The task is to find the biaxial strain in the (001) plane that brings the volume per atom of Ti4TaW3C4 (Cm) to 12.82 Å³, within 0.02 Å³. Each run is a calculation with PBEsol in VASP. The calculations are limited to the settings 0, +1, +2 and +3 %.

At 0 %, the calculation gives 12.57 Å³.

The value so far is too low. We know that stretching a crystal usually gives it more volume. This tells us which side to search. The next setting is +2 %, and it gives 12.82 Å³. That is close enough to 12.82 Å³. No further run is needed.